Young's modulus search among crystals of space group R-3m

Search among 12 crystals of space group R-3m for a Young's modulus of 38 GPa (tolerance 8 GPa). Each candidate run separately, SevenNet-0 in SevenNet.

Mean nearest-neighbour distance for each candidate, from earlier calculations:

| candidate | mean nearest-neighbour distance (Å) |
|---|---|
| YAl4N5 | 2.11 |
| Cu3Ir | 2.60 |
| MgGeN2 | 2.11 |
| Hf3V2N5 | 2.17 |
| Pb7Se3S4 | 3.04 |
| CoW | 2.61 |
| CsNaF2 | 2.64 |
| ScCuS2 | 2.25 |
| GdScTe2 | 2.98 |
| LiBiTe2 | 3.07 |
| LiY3Zn2Pd2 | 2.77 |
| Mg2Al3GaO8 | 1.95 |

Previous results for crystals of space group R-3m: larger mean nearest-neighbour distance, mostly lower Young's modulus. Used to order the candidates.

1. Began with Pb7Se3S4, which gives 55 GPa.
2. Above target. The next candidate, LiBiTe2, has a larger mean nearest-neighbour distance of 3.07 Å and returns 41 GPa.

Result for LiBiTe2: 41 GPa. Within tolerance. Search ends.